**Pressure as a control parameter for the minimum direct gap of Y3Si6N11 (P4bm)**

The pressure at which the minimum direct gap of Y3Si6N11 (P4bm) reaches 3.08 eV, within 0.01 eV, was determined from LDA calculations performed with VASP. The atomic positions and cell parameters had been optimized with r2SCAN before these calculations were performed. Only the settings 0, 3, 6, 9 and 12 GPa could be sampled in the calculations.

A value of 2.95 eV resulted from the initial run at 0 GPa.

The first run was performed at an end of the range of settings and fell short of the target. The remaining candidates therefore lay on one side only, and the calculation was repeated with 3 GPa, giving 2.98 eV.

Linear estimation from the last two runs gives approximately 13.0 GPa. The calculation was therefore performed at 12 GPa, the nearest setting available, and gave 3.08 eV.

With this value, the target is reproduced within the tolerance, and the search was terminated.

All runs described above are listed in the following table in the order in which they were performed.

```
pressure (GPa)	minimum direct gap (eV)
0	2.95
3	2.98
12	3.08
```